This search targets a minimum direct gap of 1.51 eV, within 0.05 eV, among 11 crystals that contain silver. Each candidate is calculated separately with PBE in CP2K 2026.2. Below, each candidate is given with its formation energy from prior calculations.

| candidate | structure | formation energy (eV/atom) |
|---|---|---|
| NbAgWO6 | R3 | -2.016 |
| TaAg2SbO6 | R-3 | -1.353 |
| K3Cr2AgO8 | P-3m1 | -1.794 |
| NaAgS | I4/mmm | -0.617 |
| KAg2AsO4 | I-42m | -0.943 |
| NbAg3O4 | C2/c | -1.162 |
| NaCo2AgO4 | C2/m | -0.950 |
| RbAgO | I4/mmm | -0.767 |
| LaAgO2 | R-3m | -2.145 |
| NbAgN2 | R-3m | -0.164 |
| InAg7O4 | P2/m | -0.143 |

For crystals that contain silver, a smaller minimum direct gap has mostly been found together with a higher formation energy, and the selection relies on this.

First, NbAgWO6 is calculated, yielding 2.12 eV.

The value is too high. Next comes TaAg2SbO6, with a higher formation energy of -1.353 eV/atom, giving 1.53 eV.

With the target of 1.51 eV met, this crystal is the one sought, found after two runs.